MgH2O2 (P-3m1): finding the biaxial strain in the (0001) plane that gives the wanted mean nearest-neighbour distance

This search looks for the biaxial strain in the (0001) plane giving MgH2O2 (P-3m1) a mean nearest-neighbour distance of 1.1903 Å, with a tolerance of 0.0004 Å. Each run is an r2SCAN+rVV10 calculation in VASP 6.6.1. Runs can only be done at 0, +1, +2 and +3 %. Nothing in between is available.

First run at 0 %: 1.1877 Å. Current result too low. Physically, stretching a crystal usually moves its atoms apart. That points towards +1 %, which returns 1.1904 Å.

That is within the tolerance of the target, so the search stops here after two runs. Between the runs, an interpolation puts the exact value of 1.1903 Å at about +0.96 %.